# Adjusting the biaxial strain in the (11-20) plane to obtain the required mean nearest-neighbour distance in CrW4 (R-3m)

The question addressed here is which biaxial strain in the (11-20) plane gives CrW4 (R-3m) a mean nearest-neighbour distance of 2.6153 Å, to within 0.0040 Å. Runs are carried out with PBEsol in VASP. The set of permitted settings is limited to -3, -2, -1 and 0 %, and any run must use one of these.

The search begins at 0 %, where the value is 2.6742 Å.

The value so far is too high. Since stretching a crystal usually moves its atoms apart, the next setting lies on the side this indicates, and −1 % gives 2.6465 Å.

The last two points, joined by a straight line, meet the target at around −2.1 %. Taking the nearest available setting, −2 %, the result is 2.6159 Å.

This run, at −2 %, gives 2.6159 Å, which is close enough to 2.6153 Å. The search took three runs.